Calculations with SevenNet-l3i5 in SevenNet 0.13.0 are used to find the share of Hf replaced by Zr at which the volume per atom of ScHf4AlN2 (P-6m2) is 17.00 Å³, within 0.03 Å³. Calculations can be carried out only at 0, 25, 50, 75 and 100 %.

The search begins at 50 %, where the value is 16.84 Å³.

As the result is too low and its dependence on the setting is not yet known, a second run follows at 75 %, which yields 17.01 Å³.

This value meets the target of 17.00 Å³ within the tolerance, and no further run is needed.

From interpolation between the calculated points, a value of exactly 17.00 Å³ corresponds to about 73.5 %.